The target is a minimum direct gap of 5.187 eV for ZrSi2GeO8 (C2/m), with a tolerance of 0.004 eV, and the setting to be varied is the pressure. The calculations are done with HSE06@PBE in GPAW 26.7.0. Before these calculations, the structures were relaxed with a different method, r2SCAN. Only the settings 0, 2, 4, 6 and 8 GPa are available for the runs.

The search begins at 0 GPa, where the result is 5.151 eV. With the first run at an extreme setting and its value too low, all remaining choices lay on one side. Of these, 2 GPa was taken next. Its result was 5.175 eV. The last step went in the right direction but not far enough, so the next run is made further on, at 6 GPa. It gives 5.216 eV. Drawing a straight line through the last two runs places the target near 3.2 GPa. The closest setting that can be used is 4 GPa, and there the result is 5.196 eV. The search ends without a setting that meets the target of 5.187 eV. It lies between the results of 2 GPa and 4 GPa, two neighbouring settings, and neither is close enough. The nearer one is 4 GPa, which gives 5.196 eV. Joining the two results by a straight line, one would expect to reach the target at about 3.1 GPa.